Locating a crystal with a chosen shear modulus among crystals of space group Pmm2

Among 9 crystals of space group Pmm2, we look for one with a shear modulus of 31 GPa, within 6 GPa, calculating the shear modulus with MACE-MPA-0 in MACE for one candidate at a time. The following table collects the volume per atom for each candidate, as obtained in earlier calculations.

| candidate | volume per atom (Å³) |
|---|---|
| Ge7Pb | 25.4 |
| Co2NiRh | 11.9 |
| TiSi2Ge4SnO16 | 9.7 |
| Co2Ni6Pd3Pt | 12.6 |
| Ru5Re3 | 14.3 |
| Ni2CuSn | 13.3 |
| In3Cu3Sb2 | 22.9 |
| Hf2Ti2CN3 | 10.8 |
| Fe3Ni4Pd4Pt | 13.3 |

Earlier work on crystals of space group Pmm2 shows that their volume per atom and shear modulus mostly move in opposite directions: a larger volume per atom tends to mean a lower shear modulus. This informs our choice. We begin with Ni2CuSn, whose shear modulus comes out at 49 GPa. The value lies above the target, so we move to Ru5Re3, whose larger volume per atom of 14.3 Å³ should help. It gives 179 GPa. Against expectation, the value for Ru5Re3 moved away from the target, so the volume per atom is only part of the picture. We continue nonetheless. To bring the result down, we pick a crystal with a larger volume per atom, namely Ge7Pb (25.4 Å³), and obtain 29 GPa. The result falls within the tolerance, so this is the crystal the search was after.